For Mn3CdGe2 (P6/mmm), the share of Mn replaced by Re is sought at which the maximum atomic spin moment comes to 3.58 μB within 0.01 μB. The runs use r2SCAN+rVV10 in the unnamed plane-wave code. Calculations are available only at the following settings: 0, 33.3, 50 and 83.3 %.

At 83.3 %, the first run yields 3.65 μB.

Because the first setting lay at the limit of the range and the value came out too high, only one side is left to search. The run at 50 % gives 3.58 μB. The target of 3.58 μB is thus met within the tolerance, and the search stops here.